## Selection from crystals of space group P3m1 that contain sulfur by linear thermal expansion coefficient at 300 K

Which of 15 crystals of space group P3m1 that contain sulfur has a linear thermal expansion coefficient at 300 K of 4.96 ×10⁻⁶/K, within 0.20 ×10⁻⁶/K? The linear thermal expansion coefficient at 300 K is calculated for one candidate at a time with PET-OMAD-S in UPET 0.3.1. The table lists the Debye temperature of every candidate, taken from earlier calculations.

```
candidate  elastic Debye temperature (K)
ScCuS2                               401
Mg2HgS3                              233
MgCdSeS                              214
MgCd2TeS2                            202
Zn2SeS                               308
MgHgS2                               200
CdHgSeS                              164
ZnCd2S3                              249
LuCuS2                               217
Mg2TeS                               210
MgZnSeS                              285
Cd2HgS3                              189
MgCd2S3                              238
Zn2BeS3                              415
Zn2CdTeS2                            245
```

Trend from earlier results, limited to crystals of space group P3m1 that contain sulfur: higher Debye temperature, mostly larger linear thermal expansion coefficient at 300 K. Candidates are picked accordingly.

Run 1 is Zn2BeS3. Its linear thermal expansion coefficient at 300 K is 6.85 ×10⁻⁶/K. This is too high, so the next candidate has a lower Debye temperature: ScCuS2, with 401 K. It gives 13.41 ×10⁻⁶/K. The result for ScCuS2 moved away from the target, against the rule of thumb. Debye temperature alone does not decide the outcome. The search continues. To bring the value down, CdHgSeS is taken next, with a lower Debye temperature of 164 K. It gives 4.48 ×10⁻⁶/K. From the last two points, a linear estimate points to a Debye temperature of roughly 177 K. Cd2HgS3, with 189 K, is the nearest candidate left. Its result is 2.44 ×10⁻⁶/K. With Cd2HgS3, the result went the wrong way, so the Debye temperature is not all that counts. The search goes on from here. To bring the value up, ZnCd2S3 is taken next, with a higher Debye temperature of 249 K. It gives 4.87 ×10⁻⁶/K. This is the crystal that was looked for, after five runs.